The question is at which pressure the lattice parameter b of HfTi3Si4 (Pmmm) reaches 3.7894 Å, within 0.0020 Å. I answered it with LDA calculations in SIESTA. The settings available are 0, 2.5, 5 and 7.5 GPa. No other values can be run.

Starting at 0 GPa, the run gives 3.8022 Å.

The value so far is too high. Since pressure usually shortens the lattice parameters, the next setting to try is 5 GPa, and that gives 3.7792 Å.

A straight line through the last two runs reaches the target at about 2.8 GPa. The nearest available setting is 2.5 GPa, which gives 3.7908 Å.

That meets the target within the tolerance, and the search ends here.